## A crystal with the wanted effective electron mass among crystals that contain indium

We looked for a crystal with an effective electron mass of 0.25 mₑ, give or take 0.02 mₑ, among 10 crystals that contain indium. Candidates were calculated one by one with PBEsol in VASP. The table below lists the band gap of each candidate, as found in earlier calculations.

```
candidate      structure  band gap (eV)
ScInSi2O7           C2/c          3.550
In2CdS4              I-4          1.458
AlGa3In4N8           P-4          0.576
Y2ScInN4            R-3m          0.753
Al5In2Sb4AsP2         Cm          0.493
Sc5In3N8            P3m1          0.895
Zn3In3As2PTe3         Cm          0.322
GaIn3Te2S4            Cm          1.567
Sc3InO6               Pc          3.736
MgIn2O4           spinel          1.902
```

In earlier results for crystals that contain indium, the ones with a larger band gap have mostly had a larger effective electron mass too. We use this to pick the next candidate. A first calculation for Zn3In3As2PTe3 gives an effective electron mass of 0.03 mₑ. That is too low, so next comes a crystal with a larger band gap: MgIn2O4, at 1.902 eV. It gives 0.25 mₑ. That fits, so the search stops with this crystal.